Calculations with rev-vdW-DF2 in VASP locate the pressure at which the mean nearest-neighbour distance of PtSiSnC (R3m) comes to 2.040 Å, accepting a deviation of 0.003 Å. We compute this quantity only at 0, 4, 8 and 16 GPa.

We start at 0 GPa and obtain 2.104 Å. Because pressure usually brings the atoms closer together and the present value is too high, we choose 8 GPa as the next setting. It gives 2.068 Å. A linear estimate from the last two runs puts the target near 14.2 GPa, so we run at 16 GPa, the closest available setting, and obtain 2.039 Å. The result meets the tolerance, and no further runs are needed.